**Searching among crystals that contain bromine for a chosen formation energy**

Suppose we need a crystal with a formation energy of -1.10 eV/atom, within 0.03 eV/atom, from a set of 10 crystals that contain bromine. Calculations with PBE+D3(BJ) in ABINIT are done for one candidate after another.

We begin from the mean nearest-neighbour distance of each candidate, known from earlier calculations and shown in the table below.

| candidate | structure | mean nearest-neighbour distance (Å) |
|---|---|---|
| Bi2BrClO2 | Imma | 2.600 |
| In2IBrO2 | P4mm | 2.536 |
| Mg4I5Br3 | Cm | 2.783 |
| K2CaH2Br2 | P4/mmm | 2.688 |
| Bi2IBrO2 | P4mm | 2.658 |
| Bi4Br3ClO4 | I4mm | 2.612 |
| As2IBrO2 | P4mm | 2.437 |
| Mg4I7Br | P3m1 | 2.846 |
| Mg4I3Br5 | Cm | 2.737 |
| P5Br2 | R-3m | 2.483 |

Since earlier results for crystals that contain bromine show that a larger mean nearest-neighbour distance mostly goes with a lower formation energy, this trend serves as a guide in the search. Starting with As2IBrO2, we obtain -0.73 eV/atom. Since the result is too high, we move to In2IBrO2, whose mean nearest-neighbour distance of 2.536 Å is larger. Its result is -1.11 eV/atom. It matches the target of -1.10 eV/atom, and the search stops with this crystal.